**Setting the mean nearest-neighbour distance of GaP (zinc blende) by varying the share of Ga replaced by B**

The share of Ga replaced by B at which the mean nearest-neighbour distance of GaP (zinc blende) reaches 2.02 Å, within 0.02 Å, is sought by calculations with r2SCAN in GPAW. Calculations are available for 0, 25, 50, 75 and 100 % only.

The first calculation, at 50 %, results in 2.12 Å.

This is too high, and the direction of the required change is not known from one run, so a second run is made at 25 %. It gives 2.17 Å.

The change moved the value away from the target. A run on the other side, at 100 %, gives 1.97 Å.

A linear estimate from the last two runs places the target at about 81 %, so the nearest available setting, 75 %, is used. It gives 2.06 Å.

The search ends without a match. Between the adjacent settings 75 % and 100 % the target of 2.02 Å is crossed, but both results are outside the tolerance. The nearest is 75 % with 2.06 Å, and interpolation suggests about 86 %.